This section seeks the strain along [001] under uniaxial stress for which AlCo (Pmm2) attains a maximum atomic spin moment of 1.252 μB, allowing a deviation of 0.007 μB. The maximum atomic spin moment is calculated with PBE using SIESTA 5.4.2. Runs were possible at -2.25, -1.5, -0.75 and 0 % only, and the discussion below is confined to these settings.

The first calculation, at 0 %, gives 1.273 μB.
An extreme setting was chosen for the first run, and the result exceeds the target. Consequently the search is confined to one side of the range. The next run, at −0.75 %, returns 1.256 μB.
The deviation from the target is within the tolerance. The search is accordingly complete after two runs.